The task is to find the strain along [0001] under uniaxial stress at which TaNb3Co8 (R3m) has a volume per atom of 12.80 Å³, to within 0.01 Å³. The calculations use SevenNet-l3i5 in SevenNet 0.13.0. Only the settings -0.8, 0, +0.8 and +1.6 % are available for runs.

At +1.6 %, the first calculation yields 12.84 Å³.

The value so far is too high. Since stretching a crystal usually gives it more volume, the next run uses 0 %. It gives 12.77 Å³.

A straight line through the last two points hits the target at about +0.69 %. At +0.8 %, the closest available, we obtain 12.80 Å³.

The deviation from the target of 12.80 Å³ is within the tolerance, so no further runs are needed.